### Finding a set shear modulus among crystals that contain titanium

Aim: find which of 14 crystals that contain titanium has a shear modulus of 105.6 GPa, within 6.0 GPa. The shear modulus is calculated with PET-MAD-S 1.6 in UPET, one candidate at a time.

The candidates and their formation energy, as known from earlier calculations, are as follows.

| candidate | formation energy (eV/atom) |
|---|---|
| TiWMoC2 (R3m) | -0.3186 |
| Hf3Ti2NbC6 (C2/m) | -1.0343 |
| Ti3CN2 (Cmmm) | -1.7055 |
| RbTi2PC (P4mm) | -0.5535 |
| Ti3VC4 (I4/mmm) | -0.9319 |
| Ti3Ta2NbC6 (P3m1) | -0.9139 |
| TiNb2Si6 (C222) | -0.5351 |
| Ti3W2Si3 (P6_3/mcm) | -0.6307 |
| Ti3AlGe2 (P6_3/mmc) | -0.3170 |
| HfTiPt2S8 (C2/m) | -0.9889 |
| Ti3W3Sb2 (R32) | -0.1755 |
| HfTi2VSi8 (C222) | -0.4782 |
| TiMoCN (R3m) | -0.8891 |
| TiRu2W (P4/mmm) | -0.3328 |

The choice uses a trend seen before in crystals that contain titanium. Crystals of this kind with a higher formation energy mostly have a lower shear modulus. Start with Ti3W3Sb2. The run gives 91.2 GPa. Below the target. Next candidate: Ti3AlGe2, with a lower formation energy of -0.3170 eV/atom. Result: 39.4 GPa. The result of Ti3AlGe2 contradicts the rule of thumb. It lies further from the target. The formation energy is not the only factor. The search goes on. To bring the value up toward the target, we try a lower formation energy. TiMoCN, at -0.8891 eV/atom, gives 129.0 GPa. A straight line through the last two results puts the target at a formation energy of about -0.7397 eV/atom. Closest among those left is Ti3W2Si3 (-0.6307 eV/atom), which gives 103.4 GPa. Ti3W2Si3 gives 103.4 GPa. This meets the target of 105.6 GPa, after four runs.